For NiO (R-3m), the strain along [1-100] under uniaxial stress is sought at which the uniaxial stress equals 1.543 GPa to within 0.300 GPa. The runs are done with PBEsol in the unnamed code. The available settings are limited to -2, -1, +1 and +2 %.

At −1 %, the first result is −1.737 GPa. It is known that more stretching needs more tensile stress. The value so far being too low, +2 % was chosen next and gave 3.478 GPa. By a straight line through the two latest values, the target lies at about +0.9 %. At +1 %, the nearest setting, the result is 1.728 GPa. The value is close enough to the target, so no further run is needed. The search took three runs.

All runs are listed below in the order in which they were carried out.

| strain (%) | uniaxial stress (GPa) |
|---|---|
| −1 | −1.737 |
| 2 | 3.478 |
| 1 | 1.728 |